Which of 12 crystals of space group Fm-3m has a minimum direct gap of 7.8 eV, within 0.2 eV? We calculate the minimum direct gap candidate by candidate with HSE06@PBE in GPAW 26.7.0. We take the crystal structures as relaxed with r2SCAN and do not relax them again. For each candidate we already know the mean atomic mass, given below:

```
candidate,mean atomic mass (u)
Rb2LaAgCl6,63
Cs2NaBiCl6,71
Cs2LiYCl6,57
NaSbF6,32
K2TaSbO6,48
Mg2ZrPbO6,44
K3SbBr6,72
Rb2PtI6,125
K2AgSbF6,42
RbKMg2F6,29
Ba2TaInO6,67
K3LaI6,102
```

Among crystals of space group Fm-3m, a higher mean atomic mass has mostly gone together with a smaller minimum direct gap in earlier results, and the search makes use of this.

We start with K2AgSbF6. The calculation gives 4.3 eV.

Too low. Next comes RbKMg2F6, with a lower mean atomic mass of 29 u. We obtain 9.6 eV.

The last two results define a line that meets the target at a mean atomic mass of roughly 33 u. We choose NaSbF6, with 32 u, and get 7.7 eV.

With its value inside the tolerance around the target of 7.8 eV, this crystal completes the search after three runs.